# On the biaxial strain in the (110) plane required for a given in-plane stress in Ba3TiO5 (I4/mcm)

The aim is to find the biaxial strain in the (110) plane at which Ba3TiO5 (I4/mcm) has an in-plane stress of 1.130 GPa, to within 0.100 GPa. Calculations were carried out with rigid-ion Morse in LAMMPS. Calculations are available only at -1, -0.5, +0.5 and +1 %.

The value obtained at -1 %, the starting point, is -1.193 GPa. So far the value is too low. It is known that more stretching needs more tensile stress. The search therefore continues with -0.5 %, and the result is -0.583 GPa. According to a straight line through the last two values, the target should be met at roughly +0.90 %. The run at +1 %, the nearest setting available, gives 1.077 GPa. This agrees with the target of 1.130 GPa within the tolerance, and the search ends after three runs.